Screening crystals of space group Pmc2_1 for a target band gap

This search covers 10 crystals of space group Pmc2_1 and targets a band gap of 1.50 eV within 0.20 eV. The band gap is calculated for each candidate in turn, with HSE06@PBE in GPAW 26.7.0. Structural relaxation was done separately, with PBE. We list the known mean atomic mass for each candidate here.

```json
[
  {"candidate": "Zn2SeS", "mean atomic mass (u)": 60.4},
  {"candidate": "Ga3InN4", "mean atomic mass (u)": 47.5},
  {"candidate": "Mg2SeS", "mean atomic mass (u)": 39.9},
  {"candidate": "Al2AsP", "mean atomic mass (u)": 40.0},
  {"candidate": "MgZnGe2O6", "mean atomic mass (u)": 33.1},
  {"candidate": "BiSbTe3", "mean atomic mass (u)": 142.7},
  {"candidate": "LiHO", "mean atomic mass (u)": 8.0},
  {"candidate": "ZnCdSe2", "mean atomic mass (u)": 83.9},
  {"candidate": "SrF2", "mean atomic mass (u)": 41.9},
  {"candidate": "ZnCdTe2", "mean atomic mass (u)": 108.2}
]
```

Earlier results for crystals of space group Pmc2_1 show that those with a higher mean atomic mass mostly have a smaller band gap, which guides our choice among them. Starting with BiSbTe3, we obtain a band gap of 0.75 eV. The result is below the target. Next is ZnCdTe2, with a lower mean atomic mass of 108.2 u, giving 1.52 eV. The search ends here, since this crystal is the one that matches 1.50 eV.